The task is to find, among 8 crystals that contain indium, a crystal with a Young's modulus of 193 GPa, within 5 GPa. We calculate the Young's modulus for one candidate after another, with MACE-MPA-0 in MACE.

From earlier calculations, the mean nearest-neighbour distance of each candidate is already known. The values are listed below.

| candidate | structure | mean nearest-neighbour distance (Å) |
|---|---|---|
| GaIn6As7 | R3 | 2.62 |
| InNiCuAg | P4/mmm | 2.70 |
| Sc3InB | Pm-3m | 2.52 |
| MgAlIn3CdO8 | R3m | 2.05 |
| InAlN2 | P-4m2 | 1.98 |
| YAlInN3 | P2_1 | 2.01 |
| AlIn3O6 | R-3 | 2.05 |
| Na5InGe2 | P2_1/m | 2.90 |

In earlier results for crystals that contain indium, crystals whose mean nearest-neighbour distance is larger mostly have a Young's modulus that is lower. This gives us a reasonable order in which to try the candidates.

We start the search with YAlInN3 and obtain 134 GPa.

This is too low, so we turn to a crystal with a smaller mean nearest-neighbour distance: InAlN2, whose mean nearest-neighbour distance is 1.98 Å. It gives 191 GPa.

With this, the target of 193 GPa is met, and the search among the crystals ends.